The goal is a minimum direct gap of 2.574 eV for Al2Cu2SbPCl2 (C2), within 0.020 eV. We change the biaxial strain in the (100) plane and calculate the minimum direct gap with GLLB-SC, using GPAW. Structure relaxation was a separate step. It used another method, PBE. The available settings are -1.6, -0.8, 0, +0.8 and +1.6 %. No other values can be used.

The search starts at 0 %, with a result of 2.765 eV. This is too high. One run does not show which way to go. So we make a second run at -0.8 %. It gives 2.680 eV. A linear estimate from the last two runs gives about -1.80 %. The nearest setting available is -1.6 %. There we get 2.580 eV. The result is within the tolerance. The search is done.